# Finding the pressure that gives TiOF2 (P4/mmm) a chosen density

At what pressure does the density of TiOF2 (P4/mmm) come to 3.261 g/cm³, within 0.006 g/cm³? To answer this, we carried out LDA calculations with ABINIT. Runs could be performed only at 0, 1.5, 3, 4.5 and 6 GPa.

Starting at 0 GPa, we obtain 3.140 g/cm³.

Our value is too low. We know that pressure raises the density, so the next setting to try is 3 GPa, and it yields 3.201 g/cm³.

The linear estimate based on the last two runs is about 6.0 GPa. At 6 GPa, the nearest setting available, the result is 3.258 g/cm³.

The result falls within the tolerance, which completes the search after three runs.